Finding a crystal with a given elastic constant C44 among crystals of space group R3m

The question is which of 11 crystals of space group R3m has an elastic constant C44 of 230.95 GPa, within 3.00 GPa. The elastic constant C44 is calculated for one candidate at a time, with PBE in the unnamed code.

For each candidate, earlier calculations provide the volume per atom. The table collects these values.

```
candidate,volume per atom (Å³)
GeSnC2,14.35
Al4GaAs4P,22.98
Al2CS,15.72
GaAlSb2,30.08
HfAlWC,15.02
In2SbAs,33.01
VAu3Se3S,27.32
Ga2SbAs,26.86
Mg4Si3SnN8,11.85
Al2SbAs,26.75
TiTa2NbC4,10.99
```

Earlier results for crystals of space group R3m show a pattern. Those with a larger volume per atom mostly have a lower elastic constant C44. This guides our choice among them. The search begins with In2SbAs, which gives 19.00 GPa. The value is too low. We therefore choose a crystal with a smaller volume per atom. That crystal is TiTa2NbC4, with 10.99 Å³. It gives 231.48 GPa. This value is close enough to 230.95 GPa. The search is complete after two runs.